Electron affinity of Li2S (antifluorite) versus thickness of a film with (110) faces: search for a target value

Target: an electron affinity of 1.706 eV for Li2S (antifluorite), within 0.006 eV. The thickness of a film with (110) faces is varied, and each run is calculated with WC in GPAW 26.7.0. Before the calculations, each structure was relaxed with PBEsol. Runs can be made at 4, 8, 12 and 16 Å and at no other settings.

The first run, at 16 Å, gives 1.979 eV. With the value of the first run too high at the extreme setting, the search can proceed in one direction only. It continues with 8 Å, giving 1.725 eV. The direction was right, the step too short. A run further on, at 4 Å, gives 1.710 eV. This lies within the tolerance, and the search is complete.